## Tuning the maximum zone-centre vibration frequency of AlAgTe2 (P3m1) through the share of Ag replaced by Li

At which share of Ag replaced by Li does the maximum zone-centre vibration frequency of AlAgTe2 (P3m1) reach 344.8 cm⁻¹, to within 3.0 cm⁻¹? Calculations with HSE06 in the unnamed code answer the question. The available runs cover 0, 33.3, 66.7 and 100 % and nothing in between.

A first run at 33.3 % returns 327.2 cm⁻¹. To see which way the value moves after a first result that is too low, we add a run at 100 % and obtain 363.9 cm⁻¹. Treating the change between the last two runs as linear, we expect the target near 65 %. The run at 66.7 %, the nearest available, gives 344.6 cm⁻¹. With the target reached within the tolerance, no further runs are needed. In total the search took three runs.